For LiPN2 (I-42d), the pressure is varied until the band gap equals 5.73 eV within 0.01 eV. Each run is a PBE0@PBE calculation in GPAW 26.7.0. Structural relaxation was done separately, with PBEsol, prior to these calculations. Calculations can be carried out for 0, 5, 10, 15 and 20 GPa only, and at no other setting.

The search starts at 0 GPa, which gives 5.81 eV. The first run used an end setting of the range and the result was too high. Only settings on one side remain. The next run uses 10 GPa, which gives 5.73 eV. The target of 5.73 eV is met within tolerance, and the search stops here.